Looking for the right bulk modulus among crystals of four elements

There are 15 crystals of four elements to choose from, and the target is a bulk modulus of 31.97 GPa, within 2.00 GPa. Each candidate gets its own PBE+D3 calculation in CP2K 2026.2. The table below lists the formation energy of each candidate, taken from earlier calculations.

| candidate | structure | formation energy (eV/atom) |
|---|---|---|
| Cd2Hg2TeS3 | P3m1 | -0.3592 |
| NaLaPI | P4/mmm | -1.3850 |
| Cd2Hg2SeS3 | P3m1 | -0.4329 |
| AlBSbAs | R3m | 0.0312 |
| Cd4Hg2Se5S | P3m1 | -0.4704 |
| NaLaSbI | P4/mmm | -1.3126 |
| GaInAsN | P3m1 | -0.1177 |
| Na2CuAgI4 | P-42m | -0.8570 |
| Al3BSb2As2 | Pmm2 | -0.0326 |
| In6As4PN | Pmm2 | -0.1421 |
| CsRb3Br2Cl2 | I4/mmm | -2.0497 |
| AlInBiAs | Pmm2 | -0.1015 |
| AlGaIn2S6 | R3 | -0.8039 |
| LiIn2AgSe4 | I-4 | -0.6827 |
| BaLi4Se2I2 | P4/mmm | -1.4455 |

Among crystals of four elements, a higher formation energy has mostly gone together with a higher bulk modulus in earlier results, and that pattern guides the search.

1. The search starts with NaLaPI, which gives 47.07 GPa.
2. Too high, then. Next is CsRb3Br2Cl2, whose formation energy of -2.0497 eV/atom is lower, and it yields 11.67 GPa.
3. Joining the last two results with a straight line points to a formation energy of roughly -1.6685 eV/atom. That makes BaLi4Se2I2, with -1.4455 eV/atom, the next choice. It returns 23.44 GPa.

After three runs, the search ends without a match. Judging by the results so far and the rule that steered the search, the crystal being sought should have a formation energy between -1.4455 eV/atom and -1.3850 eV/atom, yet none of the untried candidates falls in that range. The nearest result came from BaLi4Se2I2, at 23.44 GPa.